Using PBE+D3(BJ) in VASP, we search for the pressure at which the minimum direct gap of Ba2SiO4 (Pnma) equals 5.024 eV to within 0.010 eV. The crystal structures used here had been relaxed beforehand with PBEsol. The calculations, however, can be carried out only at 0, 2, 4 and 8 GPa, so any answer has to come from among these settings.

We begin at 0 GPa, where the calculation yields 4.951 eV. The first run was made at one end of the range of settings, and its value came out too low. Only settings on one side of it are left to try, so we turn next to 4 GPa, which gives 5.087 eV.

A straight line through the last two runs reaches the target at about 2.1 GPa. The nearest available setting is 2 GPa, which gives 5.022 eV. The result therefore lies close enough to the target of 5.024 eV, and we stop after three runs.